**Finding the biaxial strain in the (0001) plane that gives PbSbAsO6 (P312) the in-plane stress we want**

For PbSbAsO6 (P312), we look for the biaxial strain in the (0001) plane that brings the in-plane stress to 6.75 GPa, within 0.70 GPa. Each run uses PBEsol in Quantum ESPRESSO 7.5. The settings we can actually compute are -2.4, -1.2, +1.2 and +2.4 %, and that is the full list.

We start at −1.2 % and get −3.57 GPa.

Right now we are too low. Here the physics helps: more stretching needs more tensile stress. That points us to +2.4 %, which gives 6.68 GPa. This one lands close enough to 6.75 GPa, inside the tolerance, and the search ends.